We want the pressure that brings the product of resistivity and mean free path of ScAs (rock salt) to 38.149 ×10⁻¹⁶ Ω m². A deviation of up to 0.300 ×10⁻¹⁶ Ω m² is accepted. The runs use PBE, in VASP. The available settings are 0, 2, 4 and 8 GPa. No others can be run.

A first calculation at 0 GPa gives 41.934 ×10⁻¹⁶ Ω m². Starting at an extreme setting gave a value that was too high. Only one direction is now open. The next run uses 4 GPa and returns 38.209 ×10⁻¹⁶ Ω m². That is close enough to 38.149 ×10⁻¹⁶ Ω m². The search stops after two runs.